Finding a crystal with a chosen mean nearest-neighbour distance among crystals of space group C2/m

To find which of 13 crystals of space group C2/m has a mean nearest-neighbour distance of 2.013 Å within 0.030 Å, candidates are calculated one at a time with PBE in VASP.

The table below gives the mean atomic mass of every candidate, which is known in advance.

```
candidate	mean atomic mass (u)
MgFeS2O8	23
Fe2Co2Ni	58
BaSrCa4F12	34
FePd3	94
S	32
NaCu3Ru2S6	51
MnFe2CoNi2Pt2	92
Y4NbBi2SbSe14	95
Sc5ZrN6	33
NbCr3C4	37
MnCdTe2	106
MgZn2Cd2O5	46
MnSb4	108
```

Earlier results for crystals of space group C2/m show that those with a higher mean atomic mass mostly have a larger mean nearest-neighbour distance. This guides the choice of the next candidate.

The search starts with MgFeS2O8, whose mean nearest-neighbour distance comes out as 1.574 Å. Since the value is too low, the search turns to a higher mean atomic mass, choosing Fe2Co2Ni (58 u). It gives 2.469 Å. A straight line through the last two results puts the target at a mean atomic mass of about 40 u. Among the crystals left, NbCr3C4 comes nearest, at 37 u, and gives 2.004 Å. This crystal is the one that was looked for, so the search ends after three runs.